### A search among crystals that contain zinc for a chosen transverse speed of sound

The question was which of 10 crystals that contain zinc has a transverse speed of sound of 2.600 km/s, within 0.060 km/s. The transverse speed of sound had to be calculated with PET-OMat-S in UPET for one candidate at a time. For all candidates the mean atomic mass was already available, as follows:

| candidate | structure | mean atomic mass (u) |
|---|---|---|
| Zn2CdHgO4 | P3m1 | 63 |
| Zn5Hg2Te6S | R3m | 109 |
| Zn5TeSeS3 | Imm2 | 63 |
| Mg3Zn2CdSe6 | P3m1 | 66 |
| YZnFeO4 | R3m | 39 |
| Zn3Ni | Cu3Au type | 64 |
| TiZnCu2Se2S2 | Aem2 | 58 |
| V2Zn5In | C222 | 68 |
| TiZn2 | cubic Laves | 60 |
| Ti2ZnSn | Pmmm | 70 |

In earlier results for crystals that contain zinc, the mean atomic masses and transverse speeds of sound mostly move in opposite directions, a higher mean atomic mass going with a lower transverse speed of sound. I used this when choosing among the candidates.

1. Starting with TiZn2, I obtained a transverse speed of sound of 3.138 km/s.
2. Since this exceeds the target, I turned to a crystal with a higher mean atomic mass, namely Ti2ZnSn (70 u), and obtained 2.793 km/s.
3. The result being too high, the next candidate was Zn5Hg2Te6S, which has a higher mean atomic mass (109 u). It gave 1.686 km/s.

I regret that the search ended without finding a crystal that meets the requirement. By the rule that guided it and by the results obtained, the mean atomic mass of the wanted crystal should fall between 70 u and 109 u. No untried candidate lies in that interval. Of all the crystals computed, Ti2ZnSn came closest, with 2.793 km/s.